We want to find the pressure at which Al3GaSb4 (P-43m) has a band gap of 0.517 eV, give or take 0.010 eV. The runs use PBE+D3 in GPAW 26.7.0. Before these calculations, the crystal structures had been relaxed with PBE. The set of settings that can be run is fixed to 0, 1.5, 3 and 6 GPa.

At 0 GPa, the first calculation comes out at 0.453 eV. With the first run at the end of the range already too low, every remaining candidate lies on one side. The workflow picks 1.5 GPa and obtains 0.519 eV. This is within the tolerance of the target, so the search stops here. An interpolation between the calculated points puts exactly 0.517 eV at around 1.45 GPa.